For ReMoS4 (single layer), we search for the biaxial strain in its plane that gives a film height of 3.12 Å within 0.01 Å. The calculations use PET-OMAD-S in UPET 0.3.1. The available settings are 0, +1, +2 and +3 %, and no others.

A first calculation at 0 % gives 3.17 Å. A first result above the target at the outermost setting leaves only one direction open. The search therefore turns to +2 % and finds 3.12 Å. The result meets the target within the tolerance, and the search stops after two runs.